# Searching crystals that contain antimony for a target shear modulus

Calculations with LDA in GPAW are run on one candidate at a time to find which of 12 crystals that contain antimony has a shear modulus of 28.9 GPa, within 1.0 GPa.

The table below shows the formation energy of every candidate, as known from earlier calculations.

<table>
<tr><th>candidate</th><th>structure</th><th>formation energy (eV/atom)</th></tr>
<tr><td>Cs2NbSbO6</td><td>Fm-3m</td><td>-2.1988</td></tr>
<tr><td>In3Sb2P</td><td>Imm2</td><td>-0.1168</td></tr>
<tr><td>Y3ScPt4Sb4</td><td>P-43m</td><td>-1.2435</td></tr>
<tr><td>Al3SbAs2</td><td>I-4m2</td><td>-0.3379</td></tr>
<tr><td>AlGaIn2Sb4</td><td>Pmm2</td><td>-0.1084</td></tr>
<tr><td>Al2SbAs</td><td>P-4m2</td><td>-0.2821</td></tr>
<tr><td>Sc4SbAs3</td><td>Pm-3m</td><td>-1.3067</td></tr>
<tr><td>AlGaIn2Sb4</td><td>P-42m</td><td>-0.1098</td></tr>
<tr><td>LuPdSb</td><td>half-Heusler</td><td>-1.1056</td></tr>
<tr><td>Ba2TaSbO6</td><td>Fm-3m</td><td>-2.8421</td></tr>
<tr><td>ScSb</td><td>rock salt</td><td>-1.0322</td></tr>
<tr><td>Li9BiSb2</td><td>Immm</td><td>-0.6646</td></tr>
</table>

Earlier results for crystals that contain antimony show that those with a higher formation energy mostly have a lower shear modulus, and this guided the choice of candidates.

The first candidate is ScSb, which gives 40.7 GPa.

To bring the value down, the search turns to Li9BiSb2, which has a higher formation energy of -0.6646 eV/atom. Its result is 28.2 GPa.

This crystal is the one that was looked for, and the search stopped here.